### Searching point defects in crystals that contain caesium for a crystal with a given change in volume per atom

The search covers 10 point defects in crystals that contain caesium and stops at one whose change in volume per atom is −1.6 %, within 0.3 %. Calculations use SevenNet-0 in SevenNet 0.13.0, one candidate per run.

Earlier calculations provide the distance to the site's neighbours for the candidates as follows.

| candidate | crystal structure | defect | mean distance to neighbours (Å) |
|---|---|---|---|
| CsHSO4 | P2_1/c | P-doped, cell of 28 atoms | 2.10 |
| CsGaRe2O6 | P4/mmm | 16.7% N | 1.90 |
| Cs3Sb2Br9 | P-3m1 | 16.7% Mg | 2.75 |
| Cs2NaInF6 | Fm-3m | K-doped, cell of 40 atoms | 2.51 |
| Cs3AlF6 | Fm-3m | O-doped, cell of 40 atoms | 1.90 |
| CsPH2O4 | P2_1/m | Ge-doped, cell of 32 atoms | 1.77 |
| CsRbSnI6 | F-43m | Fe-doped, cell of 36 atoms | 2.67 |
| Cs2TeCl6 | Fm-3m | Tl-doped, cell of 36 atoms | 3.73 |
| Cs2SnCl6 | Fm-3m | Sr-doped, cell of 36 atoms | 3.54 |
| Cs2ZnBr4 | Pnma | Cl-doped, cell of 28 atoms | 2.28 |

In point defects in crystals that contain caesium, the change in volume per atom is mostly smaller when the distance to the site's neighbours is larger, as earlier results show. The search uses this trend to pick candidates.

Calculation of K-doped Cs2NaInF6 comes first and gives 3.6 %.

To lower the result, the search moves to a larger distance to the site's neighbours, choosing Tl-doped Cs2TeCl6 (3.73 Å). Its result is −1.8 %.

With this value inside the tolerance, the crystal is the one sought, and the workflow finishes after two runs.